### Search among crystals that contain zirconium for a target density

I looked for a crystal among 13 crystals that contain zirconium with a density of 3.259 g/cm³, within 0.100 g/cm³, calculating the density for one candidate at a time with LDA in VASP.

The table below gives the known mean atomic mass for every candidate.

```
candidate         structure  mean atomic mass (u)
ZrAs5                 F-43m                    78
PbZrO3     cubic perovskite                    69
ZrTi              rock salt                    70
ZrRh3            Cu3Au type                   100
Zr3TiO8               Pm-3m                    37
ZrF6                  Fm-3m                    29
ZrH2               fluorite                    31
Zr2SbN               P4/mmm                    80
Zr2Al3                 Fdd2                    53
ZrP2                   Pnma                    51
ZrSeS                  P3m1                    67
Zr3Cu            Cu3Au type                    84
ZrZn              CsCl type                    78
```

To choose among the candidates, I relied on earlier results for crystals that contain zirconium: in these, the density is mostly higher where the mean atomic mass is higher. The density of ZrTi, the first candidate, is 5.844 g/cm³. To bring the result down, I turned to Zr3TiO8, which has a lower mean atomic mass of 37 u. Its result is 6.099 g/cm³. This does not follow the rule of thumb: Zr3TiO8 lies further from the target. The mean atomic mass alone therefore does not decide the result, and I continued. Since the result exceeds the target, the next candidate has a lower mean atomic mass. I took ZrF6 (29 u) and obtained 3.256 g/cm³. This crystal is therefore the one I was looking for.